Screening crystals of space group Im-3m that contain rhodium for a target density

The aim is to identify, among 11 crystals of space group Im-3m that contain rhodium, a crystal whose density is 8.432 g/cm³ within 0.200 g/cm³. Candidates are calculated sequentially with PET-OMAD-S, using UPET 0.3.1.

The candidates and their known mean atomic mass are listed below.

```
candidate	mean atomic mass (u)
Sc4AgRh3	74.6
Al4Rh3Ir	76.1
V3Rh12Sb	94.3
Al4Ni3Rh	48.4
Sc4Ag3Rh	75.8
Al4Co3Rh	48.5
Al4RhIr3	98.4
Al4NiRh3	59.4
Mg4AuRh3	75.4
VRh12Sb3	103.2
Mg4Au3Rh	98.9
```

Among crystals of space group Im-3m that contain rhodium, a higher mean atomic mass has in earlier results mostly gone with a higher density, and the choice is made accordingly. The search begins with Sc4AgRh3, which gives 7.367 g/cm³. With the value too low, the next choice is Al4Rh3Ir, whose mean atomic mass of 76.1 u is higher. The calculation gives 9.600 g/cm³. This is above the target, so a crystal with a lower mean atomic mass is taken next: Mg4AuRh3, with a mean atomic mass of 75.4 u. It gives 8.295 g/cm³. With this result the target of 8.432 g/cm³ is met within the tolerance, and the search among the crystals ends here.